Finding the biaxial strain in the (0001) plane that gives GaSe (P6_3/mmc) a chosen volume per atom

For GaSe (P6_3/mmc), the volume per atom should reach 25.34 Å³, within 0.04 Å³. The task is to find the biaxial strain in the (0001) plane at which this happens. Each run is a PBE+D3(BJ) calculation in CP2K. Runs are possible only at the following settings: 0, +0.8, +1.6 and +2.4 %.

A first run is made at +2.4 %. It gives 25.62 Å³. So far the result is too high. Since stretching a crystal usually gives it more volume, the next setting should be +1.6 %. The run with +1.6 % gives 25.32 Å³.

This result is within the tolerance of the target. The search ends here. Interpolation between the runs suggests that 25.34 Å³ is reached exactly at about +1.653 %.